## ZrO2 (Pca2_1): matching a target volume per atom by adjusting the share of Zr replaced by Hf

This search asks which share of Zr replaced by Hf gives ZrO2 (Pca2_1) a volume per atom of 11.02 Å³, within 0.01 Å³. The calculations are done with PBEsol in the unnamed code. Runs can be done at 0, 25, 50, 75 and 100 %, but not at any setting in between or beyond.

We start at 50 % and get 11.12 Å³. We are above the target, and with only one run we cannot say which way to go. Trying 75 % gives 11.07 Å³. Still short of the target in the same direction, we continue to 100 %, which gives 11.02 Å³. That falls close enough to 11.02 Å³, and the search is done.